To identify which of 11 crystals of space group R-3m reaches an elastic constant C11 of 104 GPa, within 20 GPa, the candidates are calculated in turn with PET-OMat-S in UPET.

For each candidate, the mean nearest-neighbour distance from earlier calculations is shown in the table.

| candidate | mean nearest-neighbour distance (Å) |
|---|---|
| Ti3NbN4 | 2.1355 |
| Zr4TiN5 | 2.2566 |
| CsLaCl4 | 2.9703 |
| BaHfAs2 | 2.9002 |
| FeRuSi4 | 2.3345 |
| Co2Cu2Ag | 2.5111 |
| HfSi5N8 | 1.8527 |
| LuTaP2Cl2 | 2.5869 |
| LiScTe2 | 2.9577 |
| Ag4Pt | 2.8730 |
| GeC | 1.7929 |

Earlier results for crystals of space group R-3m indicate that a larger mean nearest-neighbour distance mostly comes with a lower elastic constant C11, and the candidates are chosen with this in mind. The search starts with CsLaCl4, giving 34 GPa. The result falls short of the target, and a candidate with a smaller mean nearest-neighbour distance is therefore chosen, namely Ag4Pt (2.8730 Å). It yields 182 GPa. The last two results, joined by a straight line, suggest a mean nearest-neighbour distance of about 2.9243 Å. Among those left, BaHfAs2 (2.9002 Å) is closest, and it gives 107 GPa. This crystal is therefore the one sought, and the search is ended.